### Screening of crystals that contain lutetium for a target volume per atom

One of 11 crystals that contain lutetium is to be identified whose volume per atom comes to 12.86 Å³, within 0.50 Å³. The candidates are calculated in turn with PBEsol in VASP. The mean atomic mass of each candidate is already known and is listed in the following table.

| candidate | mean atomic mass (u) |
|---|---|
| LuGa3O6 (Cm) | 48.0 |
| LuYCo6B4 (P6/mmm) | 55.1 |
| LuHfAlO5 (Amm2) | 57.6 |
| LuBi2ClO4 (P4/mmm) | 86.5 |
| LuBi2BrO4 (P4/mmm) | 92.1 |
| SmLuCl6 (P-6) | 67.3 |
| LuSc3Os8 (P3m1) | 152.6 |
| LuPb2AsS6 (P4/mmm) | 85.7 |
| LuScAl2O6 (P-3m1) | 37.0 |
| LaLuAl2O6 (P4/mmm) | 46.4 |
| Lu2Sc2Si3 (P-6m2) | 74.9 |

The selection relies on a trend found earlier for crystals that contain lutetium: a higher mean atomic mass mostly accompanies a larger volume per atom.

The first candidate is LuYCo6B4, whose volume per atom comes out as 10.40 Å³. This is too low, so a crystal with a higher mean atomic mass is taken next: SmLuCl6, with a mean atomic mass of 67.3 u. It gives 23.10 Å³. A straight line through the two latest results reaches the target at a mean atomic mass near 57.5 u. With 57.6 u, LuHfAlO5 is the nearest remaining candidate and gives 12.90 Å³. The crystal thus meets the target of 12.86 Å³, and no further candidate is examined.